At which number of layers does the band gap of Al2SeS (R3m) reach 2.8 eV, within 0.1 eV? This section answers the question with HSE06@PBE calculations in GPAW. The crystal structures were relaxed beforehand with PBE+D3(BJ), a different method from the one used for these calculations. Keep in mind that the settings are fixed in advance. Only 1, 2, 3 and 4 layers can be used.

We start at 4 layers. This gives 2.1 eV. The first run used a setting at one end of the range, and its value came out too low. Only settings on one side remain, so the next run uses 2 layers. It gives 2.5 eV.

The value moved toward the target, though not far enough. So we continue to 1 layer, which gives 2.8 eV. This meets the tolerance, and the search finishes.